Among 16 crystals that contain thulium, one with a volume per atom of 17.01 Å³, within 0.50 Å³, was sought. Each candidate was calculated in turn with PBE in VASP 6.6.1. The mean atomic mass of every candidate was already known and is listed below.

```
candidate     structure  mean atomic mass (u)
Tm3MnRu          P6_3/m                   133
Tm2CoNi2           Cmce                   103
Tm4MgNi           F-43m                   126
Tm4MnS7              Cm                    80
TmMn4Al8         I4/mmm                    47
Tm2Co17B3          R-3m                    62
Ho3Tm2Cd4Fe2       Pbam                   127
TmCr2Fe10          Immm                    64
Tm2CoGePb          C2/m                   135
TmCr4C           P6/mmm                    65
ErTm2Mg4Ni4        Immm                    76
Tm2Fe12Co5         R-3m                    69
TmAlCo             Amm2                    85
Tm2MnB4            Ibam                    62
TmNi4B           P6/mmm                    69
Tm3Co11B4        P6/mmm                    67
```

Earlier results for crystals that contain thulium showed that those with a higher mean atomic mass mostly had a larger volume per atom. This guided the choice of candidates. First, Tm2Co17B3 was calculated, giving 11.75 Å³. Being too low, this pointed to a crystal with a higher mean atomic mass. The choice was Tm2CoNi2, with 103 u, and it gave 16.82 Å³. With this, the crystal matching 17.01 Å³ had been found, after two runs.